# The biaxial strain in the (001) plane at which Si3GeO8 (P2/m) reaches the target density

This search looks for the biaxial strain in the (001) plane at which the density of Si3GeO8 (P2/m) equals 4.529 g/cm³, with a tolerance of 0.008 g/cm³. The calculations are done with rigid-ion Morse in LAMMPS 22 Jul 2025. The accessible settings are limited to -1, 0, +1 and +2 %.

Starting at −1 %, the calculation returns 4.635 g/cm³. The current result is too high, and stretching a crystal usually lowers its density. This points to 0 % as the next setting. The run there gives 4.580 g/cm³. A linear estimate from the last two results puts the target near +0.9 %. The closest setting available, +1 %, gives 4.527 g/cm³. With the target at 4.529 g/cm³, the result falls within the tolerance. The search therefore stops.